We ask at which biaxial strain in the (0001) plane the minimum direct gap of LaGaO3 (R-3c) reaches 3.46 eV, within 0.03 eV, and answer with PBEsol calculations in VASP 6.6.1. Runs are available at -1.5, -0.75, 0, +0.75 and +1.5 % and at no other setting.

The first run, at 0 %, gives 3.83 eV. Too high so far. Lacking a direction from a single run, we calculate at +0.75 % and obtain 3.65 eV. The last two runs define a straight line that hits the target at about +1.54 %. We calculate at the nearest available setting, +1.5 %, which gives 3.48 eV. With this the search reaches 3.46 eV within the tolerance and stops.